### Locating the strain along [100] under uniaxial stress that gives AlBN2 (Pmc2_1) a chosen band gap

The aim is to find the strain along [100] under uniaxial stress at which the band gap of AlBN2 (Pmc2_1) reaches 5.9 eV, to within 0.1 eV. Calculations with G0W0@PBE in VASP are used for this. Structures come from an earlier relaxation with PBEsol. No settings other than 0, +1, +2 and +3 % are available for calculation.

First run: 5.6 eV at +1 %. The value is too low. With only one run the direction is unknown, so a second run follows at +3 %, giving 5.9 eV. That meets the target of 5.9 eV within the tolerance, and the search stops after two runs.